Using r2SCAN in GPAW 26.7.0, I look for the biaxial strain in the (001) plane at which HfSiC2 (P-4m2) reaches a strain normal to the plane of 1.6 %, within 0.2 %. I can run calculations only at the following settings: -2, -1, +1 and +2 %.

My first run is at +2 %. It gives −1.8 %.

Result so far: too low. It is known that a crystal that is stretched in a plane usually gets thinner across it, which points to +1 %. That run gives −0.9 %.

Drawing a straight line through the last two results puts the target near −1.8 %. At −2 %, the nearest setting, I obtain 1.7 %.

It matches the target of 1.6 % within the tolerance. Search complete.

Below are the runs described above, listed from first to last.

```json
[
  {"strain (%)": 2, "normal strain (%)": -1.8},
  {"strain (%)": 1, "normal strain (%)": -0.9},
  {"strain (%)": -2, "normal strain (%)": 1.7}
]
```